Exercise: which of 14 crystals that contain lithium has a minimum direct gap of 8.1 eV, within 0.2 eV? The minimum direct gap is calculated with PBEsol in SIESTA 5.4.2, one candidate at a time. Start from volume per atom, known for each candidate from earlier calculations.

```json
[
  {"candidate": "LiInS2", "structure": "R-3m", "volume per atom (Å³)": 18.593},
  {"candidate": "LiAgB2Te4", "structure": "I-4", "volume per atom (Å³)": 23.626},
  {"candidate": "LiNbO3", "structure": "cubic perovskite", "volume per atom (Å³)": 12.179},
  {"candidate": "Li2Cu2TeSe", "structure": "P4mm", "volume per atom (Å³)": 16.938},
  {"candidate": "LiGaHg2Te4", "structure": "I-4", "volume per atom (Å³)": 31.176},
  {"candidate": "Li3VO4", "structure": "I-42m", "volume per atom (Å³)": 10.688},
  {"candidate": "Li4AgCl5", "structure": "I4/mmm", "volume per atom (Å³)": 17.805},
  {"candidate": "Li3N", "structure": "P6/mmm", "volume per atom (Å³)": 11.303},
  {"candidate": "NaLi4Ag3S4", "structure": "P-43m", "volume per atom (Å³)": 17.801},
  {"candidate": "LiInTeSe", "structure": "P3m1", "volume per atom (Å³)": 24.179},
  {"candidate": "LiBeSb", "structure": "P6_3mc", "volume per atom (Å³)": 16.428},
  {"candidate": "Li2AgCl3", "structure": "Immm", "volume per atom (Å³)": 18.246},
  {"candidate": "Li3PO4", "structure": "I-42m", "volume per atom (Å³)": 9.763},
  {"candidate": "LiHF2", "structure": "R-3m", "volume per atom (Å³)": 8.549}
]
```

For crystals that contain lithium, earlier results show that those with a larger volume per atom mostly have a smaller minimum direct gap, so the choice follows volume per atom. First, Li4AgCl5. Its minimum direct gap comes out as 4.1 eV. Since the value is too low, LiHF2 follows, its volume per atom being smaller at 8.549 Å³. It yields 8.2 eV. LiHF2 meets the target with 8.2 eV, after two runs.